A target minimum direct gap among crystals of three elements

Using VASP with HSE06, the workflow calculates the minimum direct gap of 15 crystals of three elements one by one until it finds a value of 3.99 eV, within 0.10 eV. Before these calculations, the crystal structures had been relaxed with a different method, r2SCAN+D3(BJ). The mean atomic mass of every candidate is already known and is listed in the table below.

| candidate | structure | mean atomic mass (u) |
|---|---|---|
| SnSeS | P3m1 | 76.58 |
| ZrSeS | P3m1 | 67.42 |
| Sb2TeSe2 | R3m | 105.81 |
| SnSeS | Pm | 76.58 |
| AlB2N3 | R32 | 15.10 |
| Bi2SeO5 | Aem2 | 72.12 |
| SrPbBr4 | P4/nmm | 102.41 |
| MgSn3O4 | I4mm | 55.55 |
| Al3B5N8 | Amm2 | 15.44 |
| WSeS | Pm | 98.29 |
| GeSeS | P3m1 | 61.22 |
| SnPbAs2 | R3m | 118.94 |
| Sn2Se3S | P2/m | 84.40 |
| Al4Se3S | P3m1 | 47.11 |
| HfTiS4 | P3m1 | 59.10 |

Earlier results for crystals of three elements indicate that a higher mean atomic mass mostly goes with a smaller minimum direct gap, and the workflow uses this to choose among the candidates.

1. For WSeS, the first crystal calculated, the minimum direct gap is 1.71 eV.
2. This is too low, so the next candidate should have a lower mean atomic mass. The choice is Al4Se3S, whose mean atomic mass is 47.11 u, and it gives 3.02 eV.
3. With the last result too low, Al3B5N8 is chosen next for its lower mean atomic mass of 15.44 u. Its calculation gives 4.06 eV.

With this value the crystal meets the requirement, and no further candidates need to be calculated.